Which of 10 crystals that contain aluminium has an effective hole mass of 1.888 mₑ, within 0.060 mₑ? Candidates are calculated one after another with PBEsol in SIESTA. Relaxation of the crystal structures had been carried out with r2SCAN in advance.

From previous calculations, the minimum direct gap is available for each candidate. These values are given below.

| candidate | structure | minimum direct gap (eV) |
|---|---|---|
| Al3BN4 | Cm | 3.511 |
| LaYAl2O6 | R3 | 4.082 |
| ScTa2AlO8 | P2 | 3.684 |
| Al3InN4 | Cm | 2.556 |
| AlGa3InN5 | Cm | 1.283 |
| Al5As3P2 | Imm2 | 1.244 |
| LuYAl2O6 | P2_1/c | 2.760 |
| BaHfAl2O6 | P4/mmm | 2.469 |
| AlGa3TlP5 | R3m | 0.609 |
| Al2BN3 | P6_3mc | 4.740 |

The choice is guided by a trend seen in earlier results for crystals that contain aluminium: the minimum direct gap and the effective hole mass mostly rise together.

For AlGa3InN5, the first candidate, the effective hole mass comes out as 0.569 mₑ.

This is too low, so a crystal with a larger minimum direct gap is taken next: LaYAl2O6, with 4.082 eV. It gives 1.855 mₑ.

With two runs made in total, this crystal is identified as the one sought.